We ask at which share of Y replaced by Ni the mean nearest-neighbour distance of YAl (CsCl type) reaches 2.848 Å, within 0.030 Å, and answer with r2SCAN calculations in VASP 6.6.1. Runs are available at 0, 25, 50, 75 and 100 % and at no other setting, so the answer must be one of these.

A first calculation at 100 % gives 2.478 Å. Our first choice is the setting at one end of the range, and the result is too low. Only one side is left to search. We continue with 75 %, which gives 2.684 Å.

If we draw a straight line through the last two results, it hits the target near 55 %. At 50 %, the nearest setting, we obtain 2.835 Å. This is within the tolerance, so the search stops here.